Target: a mean nearest-neighbour distance of 2.5003 Å for GeSe (single layer), within 0.0009 Å. Setting: strain along a shortest lattice vector under uniaxial stress. Method: PBEsol in the unnamed code. Runs can be done only at 0, +1.5, +3 and +6 %, and at no other settings.

Run one is at +3 % and comes out at 2.4920 Å. That is below the target, and a single run does not show which way to move, so a second run is made at +1.5 %. It gives 2.4965 Å.

Using a straight line through the two latest runs, the estimate is about +0.2 %. The nearest setting available is 0 %. Result: 2.5008 Å. This is close enough to 2.5003 Å, and the search ends.